Goal: find the thickness of a film with (010) faces at which the ionisation energy of Ga3AlAs4 (Cm) equals 5.32 eV to within 0.02 eV. Method: PBE calculations in VASP 6.6.1. The available settings are 4.1, 6.1, 8.2 and 10.2 Å. Values between them cannot be run.

We start at 6.1 Å. The result is 5.10 eV. The result is too low, and one point does not give a direction. A second run at 10.2 Å gives 5.02 eV. Since the result moved the wrong way, we change direction and run at 4.1 Å. The result is 5.33 eV. This is within the tolerance, so the search ends.

The table below lists all runs described above, in the order in which they were made.

```
thickness (Å),ionisation energy (eV)
6.1,5.10
10.2,5.02
4.1,5.33
```